Searching crystals that contain carbon for a target mean nearest-neighbour distance

The task is to find, among 11 crystals that contain carbon, a crystal whose mean nearest-neighbour distance is 2.5230 Å within 0.0300 Å. Each candidate is calculated in turn with MACE-MPA-0, using MACE.

Known values of the mean atomic mass for the candidates are listed here.

\begin{tabular}{lr}
\hline
candidate & mean atomic mass (u) \\
\hline
HfTa2C3 (Immm) & 96.07 \\
Ti4In2CO (P-3m1) & 56.14 \\
Zr6C5 (C2/m) & 55.22 \\
LaB5C (P4mm) & 29.28 \\
TiAl2Mo3C2 (P3m1) & 51.71 \\
La6InCdC2 (P4/mmm) & 108.47 \\
Ti3CN2 (P-3m1) & 30.60 \\
MoSi4C5 (P3m1) & 26.83 \\
Sn7C (Amm2) & 105.37 \\
SiGe2CN4O2 (P1) & 27.34 \\
Nb3AlCN3 (Pmm2) & 44.97 \\
\hline
\end{tabular}

Among crystals that contain carbon, a higher mean atomic mass mostly goes with a larger mean nearest-neighbour distance, as earlier results show. The search uses this to pick candidates.

For the first candidate, Ti4In2CO, the result is 2.3351 Å. This is too low, so the next candidate has a higher mean atomic mass: HfTa2C3, at 96.07 u. It gives 2.2477 Å. Against the rule of thumb, HfTa2C3 moved the value away from the target. The mean atomic mass alone does not decide the outcome. We need a higher value, so we choose La6InCdC2, with a higher mean atomic mass of 108.47 u. Its result is 2.7991 Å. Joining the last two results by a straight line gives a mean atomic mass of about 102.26 u. Among those left, Sn7C, at 105.37 u, is nearest. Its result is 2.5376 Å. Its value matches the target of 2.5230 Å within the tolerance, so this is the crystal we were looking for.